**Searching among crystals that contain gallium for a chosen Young's modulus**

We search 8 crystals that contain gallium for one with a Young's modulus of 108.95 GPa, give or take 4.00 GPa, running PET-OMAD-S in UPET 0.3.1 for one candidate at a time. Below, the table gives each candidate with its formation energy from earlier calculations.

```json
[
  {"candidate": "Ga2BP3 (Cc)", "formation energy (eV/atom)": -0.3203},
  {"candidate": "Al3GaPN3 (P3m1)", "formation energy (eV/atom)": -0.8394},
  {"candidate": "ScZrGa2Ge2 (Amm2)", "formation energy (eV/atom)": -0.6399},
  {"candidate": "Sc4ZnGa2Ru (R-3m)", "formation energy (eV/atom)": -0.5922},
  {"candidate": "YScAl2Ga4N8 (I-4m2)", "formation energy (eV/atom)": -0.9785},
  {"candidate": "AlGa2In3AsP5 (P1)", "formation energy (eV/atom)": -0.3019},
  {"candidate": "GaInHgTe4 (I-4)", "formation energy (eV/atom)": -0.2576},
  {"candidate": "GaAlN2 (P4/mmm)", "formation energy (eV/atom)": -0.7601}
]
```

For crystals that contain gallium, earlier results link a higher formation energy to a lower Young's modulus in most cases. That guides which candidate comes next.

First candidate: YScAl2Ga4N8. Its Young's modulus comes out at 162.15 GPa. That is too high, so we move to a crystal with a higher formation energy: Al3GaPN3, at −0.8394 eV/atom. It gives 186.24 GPa. Against expectation, Al3GaPN3 takes us further from the target. Clearly the formation energy is not the only factor. We carry on. We need a lower value and turn to ScZrGa2Ge2, with a higher formation energy of −0.6399 eV/atom. It returns 122.20 GPa. The linear estimate from the last two results points to a formation energy near −0.5986 eV/atom. The closest remaining candidate is Sc4ZnGa2Ru, at −0.5922 eV/atom. Result: 109.26 GPa. This is the crystal we want, and the search ends.